Identification of a crystal with a specified density of states near the Fermi level among crystals that contain mercury

From a set of 11 crystals that contain mercury, a crystal with a density of states near the Fermi level of 0.120 states/eV per atom, within 0.010 states/eV per atom, is to be found by successive r2SCAN+D3(BJ) calculations with GPAW.

For every candidate, the mean atomic mass is already available and is listed below.

```
candidate    structure  mean atomic mass (u)
LiHg         CsCl type                103.77
HgF        zinc blende                109.79
HgCl         rock salt                118.02
ZnHg           WC type                132.99
HgF           wurtzite                109.79
HgF          rock salt                109.79
HgS          rock salt                116.33
HgI          rock salt                163.75
HgI          CsCl type                163.75
HgPbF6          P4/mmm                 65.22
HgTe         rock salt                164.09
```

Earlier results for crystals that contain mercury show that a higher mean atomic mass mostly goes with a higher density of states near the Fermi level, and this trend is used to guide the choice of candidates.

The first candidate, HgCl, yields a density of states near the Fermi level of 0.556 states/eV per atom. Since this result is too high, a crystal with a lower mean atomic mass is selected next: HgPbF6, with 65.22 u, which gives 0.125 states/eV per atom. The target of 0.120 states/eV per atom is thus met by this crystal, and no further candidates were examined.